### Finding the pressure at which Fe2SeS (P-6m2) attains a chosen mean nearest-neighbour distance

Using PET-OMAD-S in UPET 0.3.1, I searched for the pressure at which the calculated mean nearest-neighbour distance of Fe2SeS (P-6m2) equals 2.3085 Å to within 0.0010 Å. Calculations can be carried out only at the following settings: 0, 2, 4 and 6 GPa.

The initial calculation at 2 GPa resulted in 2.3004 Å.

The value obtained so far was too low. Since pressure usually brings the atoms closer together, I chose 0 GPa as the next setting, which gave 2.3092 Å.

This lies within the tolerance around the target of 2.3085 Å, so I ended the search after two runs.